Adjusting the thickness of a film with (110) faces to set the band gap of AlN (zinc blende)

In this section, the thickness of a film with (110) faces was sought at which the band gap of AlN (zinc blende) reached 2.773 eV to within 0.010 eV. The runs were made with PBE+D3 in CP2K 2026.2. The calculations started from structures that had already been relaxed with PBE. No settings other than 6.2, 9.3, 12.4 and 15.6 Å could be used for the runs.

The value obtained in the first run, at 6.2 Å, was 2.556 eV.

A value that was too low came from the first run, which had used the outermost setting. This left settings on a single side, and the run with 9.3 Å that came next gave 2.683 eV.

The value had moved the right way but not far enough. The next run was made further along, at 12.4 Å, and gave 2.775 eV.

This result met the target of 2.773 eV within the tolerance, which ended the search after three runs.